Among 10 crystals of space group P4/mmm, the workflow searches for one with a mean nearest-neighbour distance of 2.672 Å within 0.050 Å. The mean nearest-neighbour distance is obtained from r2SCAN calculations in GPAW 26.7.0, one candidate at a time.

The candidates are listed below together with their mean atomic mass, which does not need to be calculated.

```
candidate  mean atomic mass (u)
CdPbSeS                  107.66
LaYAl2O6                  37.78
HfAlCo2                   80.83
SrCaZr2O6                 40.61
CsSnIBr2                 107.67
ZrAl                      59.10
Tl2IBr                   153.89
CsKAu2                   141.49
GaCuS2                    49.35
PbSb                     164.48
```

In earlier results for crystals of space group P4/mmm, the mean nearest-neighbour distance mostly rises with the mean atomic mass, so that a higher mean atomic mass goes with a larger mean nearest-neighbour distance. The candidates are chosen accordingly.

Starting with CsKAu2, the calculated mean nearest-neighbour distance is 3.577 Å.

To bring the value down, the next candidate should have a lower mean atomic mass. The choice is ZrAl, at 59.10 u, which gives 2.991 Å.

The last result exceeds the target, so LaYAl2O6 is calculated next, with a lower mean atomic mass of 37.78 u. It gives 2.013 Å.

By a straight line through the two latest results, the target lies near a mean atomic mass of 52.15 u. So next is GaCuS2, at 49.35 u: 2.484 Å.

The search over four runs did not find the crystal it was looking for. Based on the guiding rule and the values obtained, its mean atomic mass should lie between 49.35 u and 59.10 u. No untried candidate falls in this window. The value closest to the aim was 2.484 Å, for GaCuS2.